### Effect of isotropic strain on the pressure of BaAg2GeS4 (I-42m)

At what isotropic strain does the pressure of BaAg2GeS4 (I-42m) come to −2.7 GPa, within 0.1 GPa? Calculations with PBE in the unnamed code answer this. Results are available solely for +0.75, +1.5, +2.25 and +3 %.

Initially, at +1.5 %, the value is −2.0 GPa.
The result is too high, and because compressing the lattice raises the pressure, the correction points toward +3 %. The run there gives −3.5 GPa.
A straight line through the last two runs reaches the target at about +2.20 %, and the nearest available setting, +2.25 %, gives −2.8 GPa.
This is within the tolerance of the target, and the search ends.